The aim is to identify which of 15 crystals that contain zinc has a volume per atom of 23.39 Å³, within 0.60 Å³. The volume per atom is calculated for one candidate at a time, using PBEsol in the unnamed code. For all candidates, the mean atomic mass is available in advance. The values are as follows.

```
candidate          mean atomic mass (u)
SrZnOsO4 (I4mm)                   58.18
TiZnN2 (P3m1)                     35.32
Sc2Zn2GaInO8 (Cm)                 38.09
Mg5ZnS6 (P4/mmm)                  31.61
ZnSe (P4_2/mnm)                   72.18
ZnCdHg4S6 (Cm)                    97.71
ZnGa2SiN4 (I-42m)                 36.12
ZnCoPt2O4 (P2/m)                  72.31
MgZnHgTe3 (Pm)                   112.18
BaZn2P2 (I4/mmm)                  66.01
SrZnCuGe2 (I-4m2)                 72.36
ZnAg2SiSe4 (I-4)                  78.14
Mg3Zn2GeO6 (P3m1)                 31.02
Zn2TeSe (Cm)                      84.33
MgZnCd2S4 (P3m1)                  55.34
```

The selection of candidates is guided by earlier results for crystals that contain zinc, in which a higher mean atomic mass mostly goes with a larger volume per atom. Starting with MgZnHgTe3, the result obtained is 31.83 Å³. The value lies above the target. The search therefore moves to Zn2TeSe, whose mean atomic mass of 84.33 u is lower, and obtains 25.02 Å³. Fitting a straight line to the last two points gives a mean atomic mass of roughly 77.66 u for the target. Among the candidates left, ZnAg2SiSe4, with 78.14 u, is closest. Its result is 23.47 Å³. The value agrees with the target of 23.39 Å³ within the tolerance, so this crystal is the one being looked for.